Calculations with MACE-MPA-0 in MACE are made, candidate by candidate, to find which of 10 crystals of space group Cmmm reaches a maximum zone-centre phonon frequency without LO shift of 885.41 cm⁻¹ within 20.00 cm⁻¹. Values of volume per atom from earlier calculations are available for all candidates. They are given below.

| candidate | volume per atom (Å³) |
|---|---|
| NiCu7 | 11.862 |
| CoCuO4 | 9.511 |
| Nb2O5 | 14.468 |
| NbSi3O8 | 9.188 |
| V2O5 | 11.967 |
| CaPt3O6 | 12.291 |
| NbAl8CuRh2 | 17.707 |
| AlGaFe4B4 | 8.817 |
| Ta2O5 | 14.200 |
| CaAl8CdCo2 | 18.154 |

For crystals of space group Cmmm, earlier results indicate that the maximum zone-centre phonon frequency without LO shift is mostly lower where the volume per atom is larger. Candidates are chosen accordingly.

For Nb2O5, the first candidate, a maximum zone-centre phonon frequency without LO shift of 756.62 cm⁻¹ is obtained.

As the last value lies below the target, CaPt3O6, with a smaller volume per atom of 12.291 Å³, follows. It yields 578.36 cm⁻¹.

The result for CaPt3O6 moved away from the target, against the rule of thumb, so the volume per atom is not all that counts. The search is continued. With the result too low, AlGaFe4B4 is calculated next, as its volume per atom of 8.817 Å³ is smaller. The value obtained is 878.57 cm⁻¹.

The crystal sought is thereby found, and no further candidates are examined.